### Finding the pressure that gives Ta (bcc) a chosen change in volume per atom

Calculations with PET-OMAD-S in UPET 0.3.1 seek the pressure at which the change in volume per atom of Ta (bcc) equals -7.68 %, within 0.30 %. Runs can be made at 4, 8, 12 and 16 GPa only.

The search starts at 12 GPa. This gives -5.91 %. The value is above the target. The direction is not yet known, so a second run follows at 4 GPa. The result is -2.15 %.

A straight line through the last two runs reaches the target at about 15.8 GPa. The nearest available setting is 16 GPa. It gives -7.55 %. This is within the tolerance, and the search ended.